Calculations with r2SCAN in GPAW 26.7.0 were used to find at which pressure the minimum direct gap of TiSi2SnO8 (P3) came to 4.383 eV, within 0.006 eV. The crystal structures had been relaxed with PBEsol before these calculations. The calculations could be set up only at the following settings: 0, 1.5, 3 and 4.5 GPa.

At 3 GPa, the first result was 4.366 eV. Since the result was too low and a single run did not show the direction, 4.5 GPa was tried next. The value there was 4.380 eV. The result matched the target of 4.383 eV within the tolerance, and no further runs were made.